The study searches 14 crystals that contain copper for one with a mean nearest-neighbour distance of 1.758 Å, within 0.020 Å. We compute the mean nearest-neighbour distance for one candidate after another, using r2SCAN in VASP.

Each candidate comes with a known mean atomic mass, listed below.

| candidate | structure | mean atomic mass (u) |
|---|---|---|
| AlCu3 | Cu3Au type | 54.41 |
| Cu2Au3Sn | P1 | 139.45 |
| CuF | zinc blende | 41.27 |
| TiTaCu2Ag | I4mm | 92.76 |
| NiCu4 | R-3m | 62.58 |
| NaCuH2S2 | Pccm | 25.45 |
| Al2CuRu | P4/mmm | 54.64 |
| Cu5Mo | P6_322 | 68.95 |
| TiCuPtW | P4mm | 122.58 |
| CuPdSn2 | R3 | 101.85 |
| Ti2CuRu | P4mm | 65.09 |
| Al6CuPt | P-6m2 | 52.56 |
| Al2Co3Ni2Cu3 | Pm | 53.88 |
| Ni2CuSn | F-43m | 74.91 |

Earlier work on crystals that contain copper shows the mean nearest-neighbour distance mostly rising together with the mean atomic mass, so candidates with a higher mean atomic mass are expected to have a larger mean nearest-neighbour distance. For CuF, the first candidate, we obtain a mean nearest-neighbour distance of 2.072 Å. Since the value lies above the target, we choose a lower mean atomic mass and calculate NaCuH2S2 (25.45 u), which gives 1.760 Å. With this result the search finds its crystal and stops after two runs.